**Determination of the isotropic strain yielding a specified shortest interatomic distance for CaSe (rock salt)**

For CaSe (rock salt), the isotropic strain that brings the shortest interatomic distance to 2.858 Å within 0.006 Å was sought through calculations with PBEsol in the unnamed code. The settings available for the runs are limited to -3, -2.5, -2, -1.5, -0.5, 0, +0.5, +1, +2 and +3 %.

Initially, a value of 3.022 Å was obtained at +3 %.

The result up to this point was too high. This, together with the fact that stretching the lattice lengthens the bonds, led to -0.5 % being calculated next, and 2.920 Å was obtained.

A straight line through the last two runs reaches the target at about -2.63 %. The nearest available setting, -2.5 %, gave 2.861 Å.

The value agrees with the target of 2.858 Å within the tolerance, and the search was therefore stopped after three runs.